### Finding the biaxial strain in the (0001) plane at which YGa2 (P6/mmm) reaches a given mean nearest-neighbour distance

Consider YGa2 (P6/mmm). Calculations with PET-OMAD-S in UPET are used to find the biaxial strain in the (0001) plane at which its mean nearest-neighbour distance equals 2.696 Å, to within 0.003 Å. We are restricted to the settings 0, +1.2, +2.4 and +3.6 %, and no other runs can be performed.

A first calculation at 0 % yields 2.645 Å. So far the value is too low. Since stretching a crystal usually moves its atoms apart, the next setting should lie on the side that corrects this, and we therefore try +2.4 %, which gives 2.685 Å. If the last two results are joined by a straight line, the target falls at about +3.1 %. We calculate at +3.6 %, the available setting nearest to it, and get 2.697 Å. This is within the tolerance of the target, so the search ends here.